For Mn4HgPb (P-6m2), the strain normal to the plane should come to -1.2 %, within 0.2 %, and the task is to find the biaxial strain in the (10-10) plane that does this. Calculations are made with PBEsol in VASP. Runs are possible only at the following settings: -2.4, -1.2, +1.2 and +2.4 %.

The first run, at +2.4 %, gives -1.7 %. The value so far is too low. Since a crystal that is stretched in a plane usually gets thinner across it, the next run moves to +1.2 %, which gives -0.9 %. The available settings do not allow a result within the tolerance of the target. The two neighbours +1.2 % and +2.4 % bracket the target of -1.2 %, but both miss it. The better of them is +1.2 %, with -0.9 %. Drawing a straight line between their results, the target is reached at about +1.6 %.